To find which of 10 crystals that contain titanium reached a formation energy of -3.123 eV/atom, within 0.090 eV/atom, candidates were calculated singly with PBE in VASP 6.6.1.

For each candidate, the mean nearest-neighbour distance was known from previous calculations. These values are collected in the following table.

| candidate | structure | mean nearest-neighbour distance (Å) |
|---|---|---|
| Ti4NiPt3Si8 | Pm | 2.44 |
| Ti2TaNbRu4 | P4/mmm | 2.68 |
| ZrTiCr2N4 | P4/mmm | 2.09 |
| CaTiO3 | P4mm | 1.96 |
| TiAl5 | P-62m | 2.84 |
| TiNbMo2 | Heusler | 2.77 |
| TiBe | Imma | 2.33 |
| TiSnO4 | I4_1md | 1.98 |
| Zr2TiTaSi4 | Pmm2 | 2.64 |
| Ti3Sb | Pm-3n | 2.69 |

Earlier results for crystals that contain titanium showed that those with a larger mean nearest-neighbour distance mostly had a higher formation energy, and this guided the choice. The first candidate was Ti2TaNbRu4, with a formation energy of -0.511 eV/atom. Since the value was above the target, CaTiO3 was tried next, with a smaller mean nearest-neighbour distance of 1.96 Å. The result was -3.125 eV/atom. That was close enough to -3.123 eV/atom, so this crystal was the one the search had been looking for. It took two runs.